Goal: among 9 crystals with the spinel structure that contain selenium, find one with a formation energy of -0.471 eV/atom within 0.030 eV/atom. The formation energy is computed with PBE in Quantum ESPRESSO 7.5 for one candidate after another. For each candidate, the volume per atom is known from earlier calculations:

```
candidate,volume per atom (Å³)
Cr2CuSe4,20.1
Al2CdSe4,23.5
Sc2NiSe4,23.1
Sc2ZnSe4,24.2
MgAl2Se4,22.8
Sc2MnSe4,24.7
Sc2FeSe4,23.9
ZnCr2Se4,21.2
Cr2CdSe4,22.9
```

Earlier results for crystals with the spinel structure that contain selenium show that those with a larger volume per atom mostly have a lower formation energy. This relation guides the choice among the candidates.

First run: Al2CdSe4, giving -0.765 eV/atom.

Since the result is below the target, I picked a crystal with a smaller volume per atom: MgAl2Se4, at 22.8 Å³. It gives -0.945 eV/atom.

The result for MgAl2Se4 moved away from the target, against the rule of thumb, so volume per atom is not the only factor. I continue the search. Since the result is below the target, I picked a crystal with a smaller volume per atom: ZnCr2Se4, at 21.2 Å³. It gives -0.592 eV/atom.

That is too low, so the next candidate should have a smaller volume per atom. I chose Cr2CuSe4, whose volume per atom is 20.1 Å³. It gives -0.483 eV/atom.

That matches the target of -0.471 eV/atom, and the search ends after four runs.